# Selecting from crystals of space group P4/nmm a crystal of given maximum lasting d-shell moment

Which of 12 crystals of space group P4/nmm has a maximum lasting d-shell moment of 4.67 μB, within 0.20 μB? Calculations with PBEsol+DMFT in w2dynamics answer this, one candidate at a time. The crystal structures used here had been relaxed beforehand with r2SCAN. The DMFT results are for the paramagnetic state at 600 K. Previous calculations have already established the maximum instantaneous d-shell moment of the candidates, and these values are listed here.

| candidate | max. instantaneous moment of a d shell (μB) |
|---|---|
| CoSiGe | 1.30 |
| TiCu | 1.67 |
| MnPbPF | 4.09 |
| NbCrN | 1.91 |
| SrMnPF | 4.49 |
| MgCr4Ga | 2.47 |
| SrMnSn | 4.73 |
| TiVC | 1.91 |
| NiPdGe | 0.97 |
| TaV | 1.91 |
| InMo | 1.76 |
| NiPtGe | 0.96 |

Previous calculations on crystals of space group P4/nmm indicate that the maximum lasting d-shell moment is mostly larger where the maximum instantaneous d-shell moment is larger. This relation, limited to crystals of space group P4/nmm, is used to choose the next candidate.

1. For the first candidate, CoSiGe, the maximum lasting d-shell moment is found to be 0.04 μB.
2. This is too low, so a crystal with a larger maximum instantaneous d-shell moment comes next: SrMnPF, whose maximum instantaneous d-shell moment is 4.49 μB. It gives 4.43 μB.
3. A straight line through the last two results puts the target at a maximum instantaneous d-shell moment of about 4.66 μB. Of the candidates left, SrMnSn comes nearest, with 4.73 μB, and it gives 4.70 μB.

With this value inside the tolerance, the crystal in question has been found.